GeO2 (rutile): the biaxial strain in the (100) plane that gives the wanted minimum direct gap

At which biaxial strain in the (100) plane does the minimum direct gap of GeO2 (rutile) come to 1.663 eV, within 0.020 eV? This is determined with MS2 in GPAW. The crystal structures had been relaxed beforehand with PBE. No settings other than -1, 0, +1 and +2 % were considered in the runs.

The search is started at 0 %, which gives 1.475 eV.
The value falls short of the target, but the direction of change cannot be told from a single run. A further run at +2 % gives 1.181 eV.
A straight line through the last two runs reaches the target at about −1.3 %. The nearest available setting, −1 %, gives 1.675 eV.
With this, the tolerance is satisfied. In total, three runs were made.